At which biaxial strain in the (10-10) plane does the mean nearest-neighbour distance of AlGaAg2O4 (P-6m2) reach 2.0195 Å, within 0.0006 Å? Calculations with PET-OMat-S in UPET answer this. Calculations are available only at the following settings: -1.6, -0.8, 0, +0.8 and +1.6 %.

The first run, at 0 %, gives 2.0167 Å. The value so far is too low. Since stretching a crystal usually moves its atoms apart, the next run moves to +1.6 %, which gives 2.0197 Å.

The search is complete, since the result now meets the target of 2.0195 Å within the tolerance. It used two runs. Interpolating between the runs puts the exact value of 2.0195 Å at about +1.493 %.